Which of 17 crystals of three elements has a band gap of 0.9 eV, within 0.2 eV? Candidates are calculated one by one with rSCAN in GPAW 26.7.0. Geometries were taken from PBE relaxations done before these calculations. Known in advance, the mean atomic mass of each candidate is listed below:

| candidate | structure | mean atomic mass (u) |
|---|---|---|
| CdFeO2 | Pmmm | 50.06 |
| TaNbO5 | Cm | 50.55 |
| La2AlCu | P4/mmm | 92.09 |
| Si2GeO6 | C2 | 24.98 |
| GaAuTe2 | I4/mcm | 130.47 |
| TaSiC2 | P6_3mc | 58.26 |
| ZnSiN2 | R-3m | 30.37 |
| LuTaO4 | P-4m2 | 69.99 |
| Al2GaN3 | P3m1 | 27.62 |
| MgCdTe2 | P3m1 | 97.98 |
| Sc2InN3 | P-3m1 | 41.13 |
| BaMg2Bi2 | P-3m1 | 120.78 |
| Hf3SnO8 | P-43m | 65.18 |
| Ga3SbAs2 | Imm2 | 80.13 |
| ZrHfO4 | P4/mmm | 55.62 |
| Ti3Si4Ge2 | C222 | 44.58 |
| TiSi3O8 | C2 | 21.68 |

For crystals of three elements, a higher mean atomic mass has mostly come with a smaller band gap in earlier results, and the choice uses this.

First up: Al2GaN3. Result: 3.4 eV. The last result is above the target, so the search moves to a higher mean atomic mass. LuTaO4, with 69.99 u, gives 2.5 eV. To bring the value down, the next candidate has a higher mean atomic mass: MgCdTe2 (97.98 u). It returns 1.7 eV. The last two points suggest, on a straight line, a mean atomic mass of about 125.97 u. With 130.47 u, GaAuTe2 is the closest remaining choice, giving 0.0 eV. Joining the last two results by a straight line points to a mean atomic mass of roughly 113.27 u. BaMg2Bi2 lies nearest with 120.78 u and yields 1.0 eV. That matches 0.9 eV within the tolerance, so this is the crystal.